Among 10 crystals that contain rubidium, we search for one with an elastic constant C11 of 103.33 GPa, within 3.00 GPa. Candidates are calculated one at a time with PBE in VASP. The table lists the mean nearest-neighbour distance of the candidates, taken from earlier calculations.

| candidate | mean nearest-neighbour distance (Å) |
|---|---|
| RbHgF3 (cubic perovskite) | 2.50 |
| RbNaHI (P4mm) | 2.68 |
| CsRb3I2Br2 (I4/mmm) | 3.63 |
| Rb2NaYF6 (Fm-3m) | 2.39 |
| CsRbClF (P4mm) | 2.95 |
| Rb2PtSi2 (P-3m1) | 2.73 |
| RbLaCl4 (R-3m) | 2.94 |
| RbScPBr (R3m) | 2.89 |
| Rb2Mg2BiSb (P4mm) | 3.24 |
| RbMnF3 (cubic perovskite) | 2.33 |

Among crystals that contain rubidium, a larger mean nearest-neighbour distance has mostly gone with a lower elastic constant C11 in earlier results. The search uses this as a guide. First, Rb2PtSi2 is calculated: 17.48 GPa. Too low, so we move to a smaller mean nearest-neighbour distance: RbMnF3, with 2.33 Å, gives 102.63 GPa. With the target of 103.33 GPa met within tolerance, this crystal ends the search. In total, two runs were made.